For MnGa (P4/mmm), the thickness of a film with (110) faces required to bring the density of states near the Fermi level to 0.65 states/eV per atom, within 0.02 states/eV per atom, was established by a series of PBE calculations with GPAW 26.7.0. The search is limited to the values 3.8, 7.7, 11.5 and 15.3 Å, at which calculations can be performed.

The first calculation, performed at 7.7 Å, yielded 0.83 states/eV per atom. The value was too high. To establish the direction of the change, a further run was carried out at 11.5 Å, which gave 0.66 states/eV per atom. This is within the tolerance, and the search was therefore ended.